### Screening of crystals that contain arsenic for a chosen minimum direct gap

Among 14 crystals that contain arsenic, one with a minimum direct gap of 0.983 eV, within 0.100 eV, was sought by calculating candidates in sequence with VASP 6.6.1 and B3LYP. The crystal structures were relaxed beforehand with a different method, PBEsol.

The following table gives the known mean atomic mass for every candidate.

| candidate | structure | mean atomic mass (u) |
|---|---|---|
| In3SbAs2 | I-4m2 | 102.68 |
| Mg3As2 | P-3m1 | 44.55 |
| Al3Tl3SbAs2P3 | P31m | 88.22 |
| In2SbAs | P-4m2 | 106.58 |
| AlGaIn2As4 | R3m | 78.25 |
| Al4SbAs2P | R3m | 51.31 |
| TaNb3Sb2As2 | Cm | 106.63 |
| AlGaInAs3 | P3m1 | 72.72 |
| AlInAs2 | R3m | 72.91 |
| Al2AsP | R3m | 39.96 |
| Al3InAs4 | R3m | 61.93 |
| K3Cu3As2 | R-3m | 57.22 |
| AlAs | zinc blende | 50.95 |
| AlIn2As3 | P3m1 | 80.23 |

Earlier results show a tendency among crystals that contain arsenic: a higher mean atomic mass mostly goes with a smaller minimum direct gap. This served as a guide for the choice.

1. I began with In3SbAs2, which gave 0.456 eV.
2. The value was too low. Al3Tl3SbAs2P3 has a lower mean atomic mass (88.22 u) and gave 1.032 eV.

Its value matches the target of 0.983 eV within the tolerance, so this is the crystal I was looking for.